Calculations with PBE, run in SIESTA, are used here to find the strain along [0001] under uniaxial stress that brings the volume per atom of AlGa2InO6 (R3) to 10.61 Å³ within 0.01 Å³. The search is confined to -2, -1, 0, +1 and +2 %, as these are the only settings at which runs can be made.

A first calculation is made at 0 %. It returns 10.54 Å³. It is well established that stretching a crystal usually gives it more volume. Given that the current value is too low, +2 % is the natural next choice, and it yields 10.67 Å³. A linear estimate puts the target at about +1.1 %. With +1 % as the closest available setting, the calculation returns 10.61 Å³. That meets the target within the tolerance, so no further runs are needed.